Here's the question. We have 16 crystals of space group Imm2. Which one has a transverse speed of sound of 2.248 km/s, within 0.100 km/s? We calculate the transverse speed of sound with SevenNet-0 in SevenNet, one candidate at a time.

We already know the mean nearest-neighbour distance of each candidate from earlier calculations. Here they are.

<table>
<tr><th>candidate</th><th>mean nearest-neighbour distance (Å)</th></tr>
<tr><td>CuAuSn2</td><td>2.697</td></tr>
<tr><td>TaMoN2</td><td>2.222</td></tr>
<tr><td>HfTiCrN3</td><td>2.087</td></tr>
<tr><td>SnPb2Te2Se</td><td>3.061</td></tr>
<tr><td>Nb2VSnO8</td><td>2.013</td></tr>
<tr><td>ZrTi2NbO8</td><td>1.986</td></tr>
<tr><td>Al4BSb2As3</td><td>2.372</td></tr>
<tr><td>TaNbC2</td><td>2.275</td></tr>
<tr><td>CoNiCu2</td><td>2.494</td></tr>
<tr><td>Ti2Mo2CN</td><td>2.085</td></tr>
<tr><td>Ta3AsP2</td><td>2.528</td></tr>
<tr><td>TaNb5N6</td><td>2.232</td></tr>
<tr><td>NbCrMoN3</td><td>2.080</td></tr>
<tr><td>BaSrRu2O6</td><td>2.137</td></tr>
<tr><td>HfTi2CN2</td><td>2.150</td></tr>
<tr><td>TaNb3N4</td><td>2.179</td></tr>
</table>

Earlier results on crystals of space group Imm2 tell us something. Mean nearest-neighbour distances and transverse speeds of sound mostly move in opposite directions there. A larger mean nearest-neighbour distance points to a lower transverse speed of sound. That guides the search.

Let's begin with TaNb3N4. We get 3.099 km/s. Above target. Next is CoNiCu2, whose mean nearest-neighbour distance is larger, at 2.494 Å. We get 2.468 km/s. From the last two points, a straight line gives a mean nearest-neighbour distance of roughly 2.604 Å. Ta3AsP2 is closest among the rest, at 2.528 Å. We get 2.326 km/s. So the answer is Ta3AsP2, with 2.326 km/s. We needed three runs to get there.